# A search among crystals that contain tin for a given band gap: progress report

We are looking for a crystal among 13 crystals that contain tin whose band gap is 3.0 eV, to within 0.1 eV. Each candidate is calculated with PBE in SIESTA, one after the other. The crystal structures were relaxed beforehand with PBEsol, a different method from the one used for these values. The candidates and their known mean atomic mass are listed in the table.

| candidate | structure | mean atomic mass (u) |
|---|---|---|
| Ba2ZrSnO6 | Fm-3m | 58.1 |
| ZrHf2Sn3N8 | P1 | 65.5 |
| MgSnO3 | R32 | 38.2 |
| TaSnS2 | P6_3/mmc | 90.9 |
| CuAg3Sn2 | Immm | 104.1 |
| Ca2ZrSnO6 | R3m | 38.6 |
| Ge3Sn3Te2Se3S | Amm2 | 91.5 |
| Sr2SnO4 | I4/mmm | 51.1 |
| FePdSn3Pb | C2 | 120.9 |
| HfSnO4 | P2_12_12 | 60.2 |
| Mn3Sn | I4/mmm | 70.9 |
| Ni2CuSn | Ama2 | 74.9 |
| WSnO5 | I4mm | 54.6 |

Within crystals that contain tin, earlier results link a higher mean atomic mass to a smaller band gap in most cases. This relation shapes the choice of candidates. We started with Ba2ZrSnO6, which gives 4.0 eV. The target lies lower, so we went to a crystal with a higher mean atomic mass: Ni2CuSn, at 74.9 u, which gives 0.0 eV. Drawing a straight line through the last two results, we expect the target at a mean atomic mass of roughly 62.3 u. HfSnO4, with 60.2 u, is the nearest remaining candidate and gives 3.0 eV. With this value inside the tolerance, the search is complete and this crystal is the answer.